We want to find, among 12 crystals that contain gallium, a crystal with a maximum zone-centre phonon frequency without LO shift of 336.38 cm⁻¹, allowing 10.00 cm⁻¹ either way. The maximum zone-centre phonon frequency without LO shift is calculated one candidate after another with MACE-MPA-0 in MACE.

For each candidate, the bulk modulus has been calculated before, and we gather these values in the table below.

```
candidate            bulk modulus (GPa)
GaAlAs2 (R3m)                     74.50
Al2Ga3InN6 (P-4m2)               160.62
Zn2Ga3InO8 (R-3m)                158.79
Ga3As2P (P3m1)                    71.47
ScAlGa2N4 (Cmmm)                 198.08
Ca2GaAgTe4 (I-42m)                30.18
Ca3GaO (Pm-3m)                    53.19
KGa9Co2 (P6/mmm)                  58.24
Ga2CO (P3m1)                     116.47
GaB5P6 (Cm)                      128.46
Ti6AlGaC2 (P4/mmm)               159.15
Ga2Fe3Co3Rh2 (P4mm)              192.07
```

The search is guided by a trend seen in earlier results for crystals that contain gallium. In these, the ones with a higher bulk modulus mostly have a higher maximum zone-centre phonon frequency without LO shift as well.

The search opens with Ti6AlGaC2, whose maximum zone-centre phonon frequency without LO shift is 603.12 cm⁻¹.

We are above the target and therefore move to a lower bulk modulus. For GaAlAs2, at 74.50 GPa, we find 330.47 cm⁻¹.

This crystal is therefore the one we were looking for.